Target minimum direct gap of C (diamond): scan over thickness of a hydrogen-capped film with (110) faces

We searched for the thickness of a hydrogen-capped film with (110) faces that brought the minimum direct gap of C (diamond) to 1.937 eV, within 0.020 eV, using revPBE+D3(BJ) calculations in GPAW. The crystal structures had been relaxed beforehand with PBEsol. The available settings were 5, 10.1, 15.1 and 20.1 Å, and no runs were made at other values.

The first run, at 10.1 Å, gave 2.041 eV. Because the value was too high and one run could not tell the direction, the next run was placed at 5 Å. It gave 2.305 eV.

Because the last step went the wrong way, we ran the calculation at 20.1 Å on the other side and obtained 1.897 eV. Since the target fell between the values at 10.1 Å and 20.1 Å, we chose 15.1 Å, which lies between them, and obtained 1.943 eV. This was within the tolerance, and the search ended there.

Each run described above appears in the table that follows, in the order in which it was carried out.

| thickness (Å) | minimum direct gap (eV) |
|---|---|
| 10.1 | 2.041 |
| 5 | 2.305 |
| 20.1 | 1.897 |
| 15.1 | 1.943 |